Target: a volume per atom of 12.218 Å³ for ScAlBi2O6 (P4/mmm), within 0.020 Å³. To get there, the pressure is changed and each run is calculated in UPET with PET-OMat-S. The available settings are 0, 2, 4 and 6 GPa, and no others can be run.

First run at 2 GPa: 12.066 Å³. So far the value is too low. Known from physics: pressure lowers the volume per atom. Next run uses 0 GPa and gives 12.211 Å³. That is within the tolerance of the target, so the search stops here.